# A search of films with (110) faces for a given ionisation energy

Out of 9 films with (110) faces, I looked for one with an ionisation energy of 4.99 eV, within 0.10 eV. Each candidate was calculated in turn using PBE in CP2K 2026.2.

The mean nearest-neighbour distance of each candidate is already known from earlier calculations and is listed in the table below.

```
candidate	crystal structure	film	mean nearest-neighbour distance (Å)
YPbPS(110)	P4/mmm	8.7 Å	2.83
YPbPSe(110)	P4/mmm	8.9 Å	2.85
AlSb(110)	zinc blende	6.6 Å	2.69
CsTlBrCl(110)	P4mm	13.7 Å	3.15
PbS(110)	rock salt	8.5 Å	2.78
TaAlO4(110)	C2/m	7.2 Å	1.80
AgGaS2(110)	I-42d	4.1 Å	2.29
BAs(110)	zinc blende	16.9 Å	2.07
InP(110)	–	8 Å, P at the surface	2.55
```

Among films with (110) faces, previous results show that the ionisation energy is mostly lower where the mean nearest-neighbour distance is larger, so the choice was guided by the mean nearest-neighbour distance.

1. For the first candidate, TaAlO4(110), the ionisation energy is 7.22 eV.
2. As this is too high, a crystal with a larger mean nearest-neighbour distance was needed, and InP(110), at 2.55 Å, gives 5.16 eV.
3. Based on a straight line through the last two results, the mean nearest-neighbour distance needed is about 2.61 Å. The closest remaining candidate is AlSb(110) (2.69 Å), giving 4.95 eV.

Since this is within the tolerance, the search ended here with the crystal that was being looked for, having needed three runs.